### A search through crystals of three elements for a wanted basal-plane phonon-limited resistivity at 300 K

This part of the report searches 8 crystals of three elements for one with a basal-plane phonon-limited resistivity at 300 K of 20 μΩ cm, within 1 μΩ cm, and the basal-plane phonon-limited resistivity at 300 K of each candidate is calculated in turn with PBEsol in the unnamed code.

The table below gives the Drude plasma energy for each candidate, taken from earlier calculations.

| candidate | structure | Drude plasma energy (eV) |
|---|---|---|
| NiPdSi4 | P4/mmm | 5.511 |
| TiVB2 | P4/mmm | 5.957 |
| Mg2Ni3B | R-3m | 3.982 |
| Al4CuRh | I422 | 6.312 |
| CaCu2Si2 | I4/mmm | 5.896 |
| Ta2NbN3 | P-6 | 3.252 |
| CaGe2Sn2 | P-3m1 | 4.248 |
| In2Ni3Sn | P-6m2 | 4.813 |

The choice of candidates was guided by earlier results for crystals of three elements, which show that those with a higher Drude plasma energy mostly have a lower basal-plane phonon-limited resistivity at 300 K.

The search begins with In2Ni3Sn, for which the calculation gives 25 μΩ cm. As this is too high, a crystal with a higher Drude plasma energy was needed, so NiPdSi4 (Drude plasma energy of 5.511 eV) came next and gave 20 μΩ cm. This is close enough to the target of 20 μΩ cm, so this crystal is the one that was sought, found after two runs.